**Matching a wanted ionisation energy within a set of films with (111) faces**

The aim is to find, among 15 films with (111) faces, a crystal whose ionisation energy is 5.783 eV to within 0.200 eV. Candidates are calculated one after another using HSE06 in VASP. Prior to these calculations, all structures were relaxed using PBE.

For each candidate, the band gap has already been calculated. These values are as follows.

| candidate | crystal structure | film | band gap (eV) |
|---|---|---|---|
| SrH2(111) | – | 10 Å, H at the surface | 2.59 |
| Rb2TiCl6(111) | Fm-3m | 17.7 Å | 3.55 |
| Si(111) | diamond | 19.0 Å, H-capped | 1.51 |
| Sr3H4Cl2(111) | – | 10 Å, Cl at the surface | 3.08 |
| Rb2SnBr6(111) | Fm-3m | 6.4 Å | 2.77 |
| Sr3H2F4(111) | – | 10 Å, H at the surface | 5.35 |
| SrF2(111) | – | 10 Å, F at the surface | 8.10 |
| Sr3Cl2F4(111) | – | 10 Å, Cl at the surface | 6.79 |
| BaF2(111) | fluorite | 14.5 Å | 7.77 |
| Sr3H4Br2(111) | – | 10 Å, Br at the surface | 3.00 |
| Ag2O(111) | Pn-3m | 11.1 Å | 1.41 |
| Cs2TeCl6(111) | Fm-3m | 6.2 Å | 3.71 |
| MgTe2(111) | Pa-3 | 12.3 Å | 1.38 |
| Cu2O(111) | Pn-3m | 10.0 Å | 1.85 |
| Ge(111) | diamond | 13.3 Å, H-capped | 0.91 |

In earlier results for films with (111) faces, the band gap and the ionisation energy mostly rise together, so that a larger band gap tends to accompany a higher ionisation energy. This informs the choice of candidate.

1. Rb2TiCl6(111) is calculated first. Its ionisation energy is 7.660 eV.
2. The value lies above the target. Moving to a smaller band gap, the next choice is Ge(111) (band gap: 0.91 eV), with the result 4.789 eV.
3. A straight line through the last two results puts the target at a band gap of about 1.82 eV. Of the remaining candidates, Cu2O(111) comes closest (1.85 eV), and it gives 5.729 eV.

This crystal therefore meets the requirement, and the search concludes after three runs.